Fermi velocity of TaRu (P4/mmm) as a function of strain along [100] under uniaxial stress

The target is a Fermi velocity of 4.632 ×10⁵ m/s for TaRu (P4/mmm), within 0.020 ×10⁵ m/s. To find the strain along [100] under uniaxial stress that gives it, runs with MS2 in VASP were made. All calculations use structures relaxed beforehand with PBE. Runs are restricted to 0, +1.2, +2.4 and +3.6 %, and no intermediate settings can be computed.

The search begins at 0 %, which gives 4.910 ×10⁵ m/s. A value that is too high, from a first run at an extreme setting, leaves settings on one side only. Next in line was +1.2 %, which gave 4.795 ×10⁵ m/s. A straight line through the last two runs reaches the target at about +2.9 %. The nearest available setting is +2.4 %, which gives 4.645 ×10⁵ m/s. That is close enough to 4.632 ×10⁵ m/s, so the search stops after three runs.